Among 17 point defects in crystals that contain tantalum, a crystal with a change in volume per atom within 0.1 % of 0.7 % is sought. Each candidate is calculated in turn with r2SCAN+D3(BJ), using VASP.

For each candidate, the distance to the site's neighbours from earlier calculations is given in the table.

| candidate | crystal structure | defect | mean distance to neighbours (Å) |
|---|---|---|---|
| TaWS4 | P-3m1 | Br-doped, cell of 36 atoms | 2.652 |
| Ta2W2TeSe7 | Cm | Cl-doped, cell of 24 atoms | 2.535 |
| TaWTeS3 | P3m1 | V-doped, cell of 24 atoms | 2.394 |
| Hf2TaSnS8 | P3m1 | La-doped, cell of 48 atoms | 2.740 |
| TaNbTe2SeS | P3m1 | N-doped, cell of 36 atoms | 2.030 |
| TaMoSeS3 | P3m1 | Sb-doped, cell of 24 atoms | 2.905 |
| HfTaTe4 | P2/m | I-doped, cell of 24 atoms | 2.970 |
| TaMoTeS3 | P3m1 | P-doped, cell of 24 atoms | 2.457 |
| Ta2WMoS8 | Pmm2 | 12.5% Cl | 2.509 |
| ZrHfTa2Te8 | P2/m | Nb-doped, cell of 24 atoms | 2.824 |
| HfTaTeSe3 | Pm | 25% Y | 2.772 |
| HfTaSnSe6 | P3m1 | Bi-doped, cell of 36 atoms | 2.795 |
| Ta2W2TeS7 | P3m1 | Bi-doped, cell of 36 atoms | 3.105 |
| TaMoSe2S2 | P-6m2 | P-doped, cell of 24 atoms | 2.446 |
| TaSn2SeS5 | P3m1 | Br-doped, cell of 36 atoms | 2.831 |
| TaMo3Se8 | P-6m2 | Te-doped, cell of 36 atoms | 2.706 |
| TaSe2 | R3m | 25% P | 2.447 |

Since earlier results for point defects in crystals that contain tantalum mostly pair a larger distance to the site's neighbours with a larger change in volume per atom, the candidates are chosen accordingly.

For the first candidate, P-doped TaMoTeS3, the change in volume per atom comes out as −0.1 %.

This lies below the target. With its larger distance to the site's neighbours of 2.652 Å, Br-doped TaWS4 is calculated next and gives 0.7 %.

With a result inside the tolerance, this is the crystal sought, found after two runs.